Goal: find the thickness of a film with (110) faces at which the band gap of HgS (zinc blende) reaches 0.812 eV, within 0.020 eV. We run PBEsol calculations in Quantum ESPRESSO. The setup allows runs at 6.2, 8.3, 10.4 and 12.5 Å and at no other settings.

We start at 8.3 Å and get 0.672 eV.

That is too low, and one run does not show which way to go. A second run at 6.2 Å gives 0.814 eV. The value is close enough to 0.812 eV, so the search closes after two runs.